This entry searches for the biaxial strain in the (001) plane at which AlGa4In3As8 (Pm) has a mean nearest-neighbour distance of 2.520 Å, within 0.002 Å. All runs use PBE in VASP. Runs are available only at -2, -1, 0, +1 and +2 %.

First run: 0 %, giving 2.528 Å. The value so far is too high. Since stretching a crystal usually moves its atoms apart, the next setting is -1 %. It gives 2.521 Å. This is within the tolerance. The search ends.